The question considered is which biaxial strain in its plane brings the minimum direct gap of GaS (single layer) to 2.12 eV, with a tolerance of 0.05 eV. It is answered by WC calculations in SIESTA 5.4.2. Calculations are available only at the following settings: -1.2, 0, +1.2 and +2.4 %.

The first run, at -1.2 %, gives 3.06 eV. A value that is too high at the outermost setting leaves only one direction open. This was the outcome of the first run, and the search continued with 0 %, which gave 2.73 eV. A straight line through the last two runs reaches the target at about +2.2 %. The nearest available setting is +2.4 %, which gives 2.11 eV. This value lies within the tolerance of the target, and the search stops after three runs.